For SiGe2Sn (P3m1), the strain along [1-100] under uniaxial stress was sought at which the density equalled 4.779 g/cm³ to within 0.006 g/cm³. The runs used PET-MAD-S 1.6 in UPET. Runs were possible only at the following settings: 0, +1.2, +2.4 and +3.6 %.

At 0 %, the first run gave 4.823 g/cm³. At this point the result was too high. It is known that stretching a crystal usually lowers its density. The search therefore moved to +1.2 %, which gave 4.795 g/cm³. From the last two runs, a linear estimate placed the target near +1.9 %. The nearest available setting, +2.4 %, gave 4.765 g/cm³. Between the neighbouring settings +1.2 % and +2.4 % the result crossed the target of 4.779 g/cm³, but neither setting gave a value within the tolerance, so no setting was found. The closest was +2.4 % at 4.765 g/cm³. On a straight line between the two results, the target was reached at about +1.8 %.